Using PBEsol in CP2K, we determine at which strain along a shortest lattice vector under uniaxial stress the maximum zone-centre phonon frequency without LO shift of P (single layer) comes to 451.0 cm⁻¹, within 0.7 cm⁻¹. The runs were limited to -0.8, 0, +0.8 and +1.6 %, and any answer has to be chosen from among these settings.

A first calculation at 0 % yields 460.4 cm⁻¹. Too high so far. A second point is needed to see the direction, and the run at +1.6 % gives 450.8 cm⁻¹.

This is within the tolerance, so the search ends here. Exactly 451.0 cm⁻¹ would lie at about +1.567 %, according to an interpolation between the runs.